The question is which of 12 crystals with the wurtzite structure reaches a minimum direct gap of 2.74 eV to within 0.09 eV. Candidates are calculated one after another with PBE in FLEUR MaX-R8.1. The structures used here come from an earlier relaxation carried out with r2SCAN.

Already available for all candidates is the mean atomic mass, tabulated below.

| candidate | mean atomic mass (u) |
|---|---|
| SiGe | 50.4 |
| CdS | 72.2 |
| GaAs | 72.3 |
| AlAs | 51.0 |
| AlN | 20.5 |
| GaP | 50.3 |
| CuI | 95.2 |
| AlP | 29.0 |
| ZnS | 48.7 |
| BP | 20.9 |
| SiSn | 73.4 |
| InP | 72.9 |

Earlier work on crystals with the wurtzite structure shows that a higher mean atomic mass is mostly found together with a smaller minimum direct gap, and this is used to direct the search.

First to be calculated is InP, with 0.66 eV. The result falls short of the target. The next candidate therefore has a lower mean atomic mass: AlP (29.0 u), which gives 2.42 eV. On a linear estimate the target corresponds to a mean atomic mass of about 21.0 u. Among those left, BP lies closest with 20.9 u. Its result is 2.75 eV. That identifies the crystal in question, and the search stops here.